We sought the biaxial strain in the (001) plane at which the density of Ni3Ag3Sn2 (Pm) reaches 9.380 g/cm³, within 0.020 g/cm³, using PBE calculations in VASP. Runs can be carried out only at 0, +1.2, +2.4 and +3.6 %, with no intermediate settings.

At +2.4 %, the initial run returns 9.162 g/cm³.

It is known that stretching a crystal usually lowers its density. As the value reached so far is too low, the search moves to the side this points to, where 0 % gives 9.370 g/cm³. This agrees with the target of 9.380 g/cm³ within the tolerance, and the search therefore ends here.